We look for the biaxial strain in the (0001) plane that brings the volume per atom of MgI2 (R-3m) to 35.2 Å³, to within 0.1 Å³, with r2SCAN+rVV10 calculations run in VASP. Only -1.5, 0, +1.5 and +3 % are available as settings for the runs.

Starting point: -1.5 %, giving 33.7 Å³.

The value so far is too low. Since stretching a crystal usually gives it more volume, the next setting is 0 %, which gives 34.4 Å³.

The linear estimate from the last two runs is about +1.7 %, so the next run is at +1.5 %, the closest available setting: 35.2 Å³.

The result is close enough to 35.2 Å³, and the search ends here.